Matching the mean nearest-neighbour distance of Mn3IrN (P-4m2) to a target by changing the strain along [100] under uniaxial stress

Calculations with PBE in VASP are used to find at which strain along [100] under uniaxial stress the mean nearest-neighbour distance of Mn3IrN (P-4m2) comes to 2.0712 Å, within 0.0009 Å. Runs are possible only at -2.4, -1.6, -0.8 and 0 %.

First run: 0 %, giving 2.0758 Å.

The current result is too high. It is known that stretching a crystal usually moves its atoms apart. This points to -0.8 %, which gives 2.0709 Å. This value is within the tolerance of the target. The search took two runs in total.